This section searches 13 films that contain carbon for an electron affinity of 3.658 eV, with a tolerance of 0.100 eV. We compute the electron affinity of one candidate after another with PBEsol in VASP.

Earlier calculations give the band gap of each candidate, as the following table lists.

\begin{tabular}{lrrr}
\hline
candidate & crystal structure & film & band gap (eV) \\
\hline
Si2GeSnC2(11-20) & P3m1 & 3.5 Å & 0.6 \\
In2TeC(11-20) & R3m & 5.9 Å & 0.3 \\
SiPbC2(11-20) & R3m & 10.2 Å & 0.4 \\
BPC2(110) & – & 11 Å, B at the surface & 0.4 \\
KC(100) & Immm & 4.7 Å & 2.8 \\
Zn5Si5Te2C5S3(11-20) & – & 8 Å, Te at the surface & 0.6 \\
Si3Ge2C(100) & Imm2 & 3.6 Å & 0.8 \\
SnC(11-20) & wurtzite & 5.3 Å, H-capped & 2.9 \\
Si2PbC3(11-20) & P3m1 & 6.6 Å & 0.4 \\
LiC(010) & Immm & 12.1 Å & 2.6 \\
NbSi3C4(11-20) & R3m & 6.3 Å & 0.2 \\
Zr4As4C(100) & I4/mmm & 4.6 Å & 0.6 \\
In2CS(11-20) & P3m1 & 7.6 Å & 0.5 \\
\hline
\end{tabular}

The choice of the next candidate follows a trend seen in earlier results for films that contain carbon: a larger band gap mostly comes with a smaller electron affinity.

The search starts with In2CS(11-20). Its electron affinity is 4.469 eV. We are above the target and move to Si3Ge2C(100), whose band gap of 0.8 eV is larger. This gives 4.261 eV. Too high a value calls for a larger band gap. With 2.6 eV, LiC(010) fits, and its calculation yields 3.615 eV. This is the crystal the search looks for, and the search ends after three runs.